**Search over strain along [0001] under uniaxial stress for a target minimum direct gap in SiO2 (P6_3/mmc)**

For SiO2 (P6_3/mmc), the strain along [0001] under uniaxial stress is adjusted until the minimum direct gap comes to 5.44 eV, within 0.01 eV. The minimum direct gap is calculated with PBE+D3(BJ) in Quantum ESPRESSO 7.5. The input structures had been relaxed with PBEsol. Runs are available only at -0.8, 0, +0.8 and +1.6 %.

The first run, at 0 %, gives 5.42 eV. This lies below the target. A single run cannot show the trend, so the next run is at +0.8 %. The result is 5.37 eV. The last change took the value further from the target. The next setting is -0.8 %. There the value is 5.44 eV. No further runs are needed. The tolerance is met.